**Searching among crystals that contain niobium for a given mean nearest-neighbour distance**

Which of 11 crystals that contain niobium has a mean nearest-neighbour distance of 2.66 Å, within 0.02 Å? The mean nearest-neighbour distance is calculated with MACE-MPA-0 in MACE 0.3.16, one candidate at a time.

The candidates and their known mean atomic mass:

```
candidate          mean atomic mass (u)
Ta3Nb3Pb2 (R32)                  154.50
TaNbCN (Cm)                       74.97
Hf3NbO8 (P4/mmm)                  63.03
K2TaNbO6 (P4mm)                   44.80
ZrTiNbN3 (Imm2)                   45.67
Sr2NbPbO6 (P4mm)                  57.13
NbMo3N4 (P-3m1)                   54.60
Nb2CN (Imm2)                      52.96
NbP2 (I4/mmm)                     51.62
Ti3Nb2Ru5 (P2/m)                  83.48
Nb4Cu3Ir (P4/mmm)                 94.31
```

Among crystals that contain niobium, a higher mean atomic mass has mostly gone with a larger mean nearest-neighbour distance in earlier results, and the search uses this.

1. We start with ZrTiNbN3 and obtain 2.18 Å.
2. Since that is too low, Nb4Cu3Ir, with a higher mean atomic mass of 94.31 u, is next. Result: 2.78 Å.
3. From the last two results, a linear estimate puts the target near a mean atomic mass of 84.58 u. The next candidate is therefore Ti3Nb2Ru5, with 83.48 u. It gives 2.66 Å.

This crystal is the one sought, and the search ends here.